Dependence of the effective hole mass of BiSBr (single layer) on biaxial strain in its plane

The question is at which biaxial strain in its plane the effective hole mass of BiSBr (single layer) reaches 0.774 mₑ, within 0.006 mₑ. Calculations with PBE in CP2K answer it. Calculations are available only at -1.5, -0.75, 0, +0.75 and +1.5 %, so the answer must be chosen from these settings.

The search begins at 0 % with a value of 0.826 mₑ. The value is above the target. As a single point gives no direction, the next run is at -0.75 %, which yields 0.804 mₑ. From a linear estimate based on the last two runs, the target should lie near -1.77 %. The run at -1.5 %, the nearest available setting, gives 0.771 mₑ. With this result inside the tolerance, the search stops.